### Solving for biaxial strain in the (001) plane at a prescribed in-plane stress of Ge (diamond)

Target: an in-plane stress of 1.0 GPa within 0.2 GPa for Ge (diamond). Variable: biaxial strain in the (001) plane. Calculations: MACE-MPA-0, MACE 0.3.16. Given: calculations can be carried out at -1.5, -0.75, +0.75 and +1.5 % and at no intermediate or further setting.

Run 1 (-0.75 %): -0.9 GPa.

The value is too low. Given that more stretching needs more tensile stress, the appropriate next setting is +0.75 %. The run with +0.75 % gives 0.9 GPa.

This is close enough to the target, and the search ends here after two runs.